The pressure at which the effective hole mass of NaCl (rock salt) equals 1.170 mₑ, to within 0.010 mₑ, is found by calculations in VASP with PBE. Only the following settings are available for calculation: 0, 2, 4, 6 and 8 GPa.

The search begins at 0 GPa, where the value is 1.352 mₑ. The first run used a setting at one end of the range, and its value was too high. Only settings on one side remain, so the next run uses 2 GPa. It gives 1.258 mₑ.

Fitting a straight line to the last two runs gives roughly 3.9 GPa. The closest setting is 4 GPa, where the value is 1.196 mₑ. Not yet far enough. Continuing to 6 GPa yields 1.147 mₑ. The search ends without a match. The neighbouring settings 4 GPa and 6 GPa give results on either side of 1.170 mₑ, and both lie outside the tolerance. The nearer of the two is 6 GPa (1.147 mₑ). Linear interpolation places the target at about 5.1 GPa.

The complete sequence of runs is given in the following table.

| pressure (GPa) | hole mass (mₑ) |
|---|---|
| 0 | 1.352 |
| 2 | 1.258 |
| 4 | 1.196 |
| 6 | 1.147 |